At which pressure does the maximum zone-centre phonon frequency without LO shift of NaN3 (R-3m) come to 2230 cm⁻¹, within 6 cm⁻¹? This is determined with PBEsol in SIESTA. Calculations are available for 0, 3, 6 and 9 GPa only.

At 0 GPa, the first run yields 2145 cm⁻¹. The first run was made at the extreme setting and gave a value that is too low, so only settings on one side remain. The next run, at 6 GPa, gives 2230 cm⁻¹. With this, the tolerance is satisfied. In total, two runs were made.